Which strain along [100] under uniaxial stress yields the wanted mean nearest-neighbour distance in HfO2 (P2_1/c)

At what strain along [100] under uniaxial stress does the mean nearest-neighbour distance of HfO2 (P2_1/c) reach 2.0902 Å, within 0.0009 Å? Calculations with PBE in GPAW 26.7.0 answer this. Runs are possible only at -3, -1.5, 0, +1.5 and +3 %.

The first setting tried is 0 %. It yields 2.0940 Å. The result is too high, and stretching a crystal usually moves its atoms apart. So -1.5 % is the next setting. It yields 2.0901 Å. Close enough to the target of 2.0902 Å. The search ends after two runs. The exact value 2.0902 Å would fall at roughly -1.46 %, by interpolation between runs.